This memo describes a search among 11 crystals that contain germanium for a crystal whose formation energy is -1.953 eV/atom, within 0.100 eV/atom. Each candidate is calculated in turn with PBEsol in VASP 6.6.1. For each candidate, the volume per atom has been calculated before. These values are collected in the table below.

```
candidate     structure  volume per atom (Å³)
Ti3GeC2        P6_3/mmc                12.010
ZrTi2GeO8         P-4m2                10.063
HfGeO3             I4/m                15.399
LuGe3H3O6           R3m                13.921
Li2WGeO6           P4/m                10.123
LuScSiGeO7           P1                12.440
GeSn3S8              C2                26.569
SiGePb2O8           I-4                11.002
ZrTa2NbSi3Ge         Pm                16.370
Ge4Se3S            Imma                20.822
Mg6SiGe2           Immm                21.314
```

In earlier results for crystals that contain germanium, the volume per atom and the formation energy mostly rise together, so that a larger volume per atom tends to mean a higher formation energy. The candidates are picked with this in mind. The first candidate is ZrTa2NbSi3Ge, and its formation energy comes out at -0.390 eV/atom. The result is above the target. We therefore move to a crystal with a smaller volume per atom, namely ZrTi2GeO8 (10.063 Å³), which gives -2.742 eV/atom. A linear estimate from the last two results places the target near a volume per atom of 12.179 Å³. The closest remaining candidate is Ti3GeC2 (12.010 Å³), which gives -0.941 eV/atom. A linear estimate puts the target at a volume per atom of about 10.916 Å³. Of the remaining crystals, SiGePb2O8 comes closest with 11.002 Å³, and its calculation gives -1.537 eV/atom. A straight line through the last two results puts the target at a volume per atom of about 10.298 Å³. Of the candidates left, Li2WGeO6 comes nearest, at 10.123 Å³, and it gives -2.002 eV/atom. That value is close enough to -1.953 eV/atom, so this crystal is the one sought, found after five runs.